The target is a bulk modulus of 36.67 GPa, with a tolerance of 4.00 GPa. The candidates are 9 crystals that contain cadmium. The bulk modulus comes from r2SCAN calculations in the unnamed code, one crystal at a time.

For each candidate, the volume per atom is known from earlier calculations. The values follow.

```
candidate         structure  volume per atom (Å³)
CdSnO3                  R3c                 12.39
ZnCdHgO3               C2/m                 13.23
RbCdF3     cubic perovskite                 17.22
GaInCdO4               Imma                 12.60
Ga2CdO4                 I-4                 14.30
Cd2SO                P4/mmm                 16.77
MgCd3O4                P3m1                 15.20
CaCd              CsCl type                 27.81
V2Cd2O7                C2/m                 14.06
```

Among crystals that contain cadmium, those with a larger volume per atom mostly have a lower bulk modulus. The search uses this as a guide. First candidate: Ga2CdO4, with a bulk modulus of 84.37 GPa. This is too high. A crystal with a larger volume per atom is next: RbCdF3, with 17.22 Å³. It gives 65.75 GPa. The result is above the target. The next candidate should have a larger volume per atom. CaCd, at 27.81 Å³, gives 34.73 GPa. That is close enough to 36.67 GPa. This crystal is the one looked for.